Target electronic permittivity: a search over crystals of space group P3m1

Which of 9 crystals of space group P3m1 has an electronic permittivity of 4.653, within 0.100? The electronic permittivity is calculated one candidate at a time with PBEsol in Quantum ESPRESSO 7.5. The minimum direct gap of each candidate is known from earlier calculations:

| candidate | minimum direct gap (eV) |
|---|---|
| CaMgTe2 | 2.29 |
| AlB5N6 | 4.46 |
| Si3SnC4 | 2.48 |
| LaYO3 | 4.36 |
| MgBeSe2 | 2.56 |
| ScGaInN3 | 1.79 |
| YAl2N3 | 2.63 |
| MgZn2S3 | 2.26 |
| YAgS2 | 2.06 |

Earlier results for crystals of space group P3m1 show that those with a larger minimum direct gap mostly have a lower electronic permittivity. This guides the choice.

The first candidate is CaMgTe2. Its electronic permittivity comes out at 5.039. To bring the value down, a crystal with a larger minimum direct gap is chosen. This is MgBeSe2 (2.56 eV), which gives 5.558. This goes against the rule of thumb: MgBeSe2 moved the value away from the target. So the minimum direct gap alone does not decide it. We continue. To bring the value down, a crystal with a larger minimum direct gap is chosen. This is YAl2N3 (2.63 eV), which gives 6.159. YAl2N3 did not follow the expected trend. Its result moved away from the target, so the minimum direct gap does not explain everything. The search continues. To bring the value down, a crystal with a larger minimum direct gap is chosen. This is LaYO3 (4.36 eV), which gives 4.703. This is the crystal sought. The search ends after four runs.